Problem: at which isotropic strain does the shortest interatomic distance of TiAl (P4/mmm) reach 2.761 Å, to within 0.010 Å? This is answered by calculations with r2SCAN in the unnamed plane-wave code. The available settings are -1.89, 0, +0.81, +1.07 and +5.2 %. Runs cannot be performed anywhere else.

A first calculation at +0.81 % yields 2.835 Å. The current result is too high. Given that stretching the lattice lengthens the bonds, −1.89 % is the sensible next choice, and it yields 2.760 Å. This falls within the tolerance, which ends the search.